**Finding the biaxial strain in the (10-10) plane that gives CaPtB2O6 (R-3) its wanted minimum direct gap**

This search asks at which biaxial strain in the (10-10) plane CaPtB2O6 (R-3) reaches a minimum direct gap of 2.26 eV, within 0.01 eV. SIESTA 5.4.2 with PW91 supplies the values. Before these calculations, the crystal structures were relaxed with PBE. Only the settings 0, +0.5, +1 and +1.5 % are available for a run, and the search stays within them.

The search begins at 0 %, which gives 2.35 eV.

The search starts at the end of the available range, but the value there is too high. As a result, every remaining candidate lies on one side, and +1 % comes next. It yields 2.29 eV.

A linear estimate from the last two runs puts the target near +1.50 %. We run the nearest available setting, +1.5 %, and obtain 2.26 eV.

The search ends here, since the result matches 2.26 eV within the tolerance.

The table lists each of these runs in turn, from first to last.

| strain (%) | minimum direct gap (eV) |
|---|---|
| 0 | 2.35 |
| 1 | 2.29 |
| 1.5 | 2.26 |